This section records a search among 9 films that contain silicon for one with an ionisation energy of 5.23 eV, with a tolerance of 0.10 eV. Candidates are calculated one after another with rev-vdW-DF2 using CP2K. The structures used had previously been relaxed with PBEsol. Earlier calculations provide the band gap of every candidate, as listed in the following table.

| candidate | crystal structure | film | band gap (eV) |
|---|---|---|---|
| SiGe3(10-10) | P6_3mc | 13.7 Å, H-capped | 0.62 |
| SiGe(100) | Iba2 | 6.8 Å, H-capped | 0.61 |
| SiO2(001) | P4_12_12 | 5.3 Å | 3.64 |
| SiC(10-10) | wurtzite | 10.7 Å, H-capped | 2.87 |
| MgSiN2(110) | I-42d | 4.9 Å | 1.92 |
| SiGe3Sn2(11-20) | P3m1 | 4.2 Å, H-capped | 1.81 |
| HfNiSi(110) | half-Heusler | 4.0 Å | 0.21 |
| Si3N4(0001) | P6_3/m | 4.4 Å | 1.24 |
| Y2Si2O7(010) | P2_1/c | 16.2 Å | 4.13 |

Among films that contain silicon, a larger band gap has mostly gone with a higher ionisation energy in earlier results, and the choice of candidates is guided by this.

Beginning with SiO2(001), the result is 7.97 eV. This is too high, so the next candidate has a smaller band gap: SiGe3(10-10), with 0.62 eV. It gives 4.04 eV. On a straight line through the two latest results, the target corresponds to a band gap of about 1.53 eV. Among the remaining candidates SiGe3Sn2(11-20) is nearest, with 1.81 eV. Its value is 5.10 eV. A linear estimate from the last two results places the target at a band gap of about 1.96 eV. The nearest remaining candidate is MgSiN2(110), at 1.92 eV, which yields 5.26 eV. This is the crystal sought, as its value is close enough to 5.23 eV.